We search 10 lead-doped crystals for a substitution energy of 2.559 eV, within 0.200 eV, with one PET-MAD-S 1.6 calculation in UPET per candidate. From earlier calculations, the candidates have the following changes in volume per atom.

```
candidate   crystal structure                      defect  change in volume (%)
Ni3Sn                P6_3/mmc  Pb-doped, cell of 24 atoms                   1.3
AlPt3              Cu3Au type  Pb-doped, cell of 32 atoms                   1.9
Th2Sn3Bi3                R-3m  Pb-doped, cell of 32 atoms                   0.9
AlPd                CsCl type  Pb-doped, cell of 32 atoms                   2.8
GaInSbAs                  R3m  Pb-doped, cell of 28 atoms                   1.2
MgAl3B8                P6/mmm  Pb-doped, cell of 48 atoms                   4.0
HfTa2Nb3N6               Amm2  Pb-doped, cell of 24 atoms                   4.5
Ga5Pd                  I4/mcm  Pb-doped, cell of 24 atoms                   4.5
Ta2NbN3                   P-6  Pb-doped, cell of 36 atoms                   1.5
InCuSeS                   R3m  Pb-doped, cell of 28 atoms                   1.8
```

Since earlier results for lead-doped crystals show that a larger change in volume per atom mostly goes with a higher substitution energy, the choice follows this trend.

1. The search begins with Pb-doped Ni3Sn, with a substitution energy of 1.294 eV.
2. Too low. The next candidate has a larger change in volume per atom: Pb-doped InCuSeS, at 1.8 %, gives 1.085 eV.
3. Pb-doped InCuSeS moved away from the target despite the rule of thumb, showing that the change in volume per atom does not decide alone. The search continues. A larger change in volume per atom should raise the result, so Pb-doped AlPd (2.8 %) is calculated next, giving 2.510 eV.

The search therefore ends here, with this crystal as the one sought.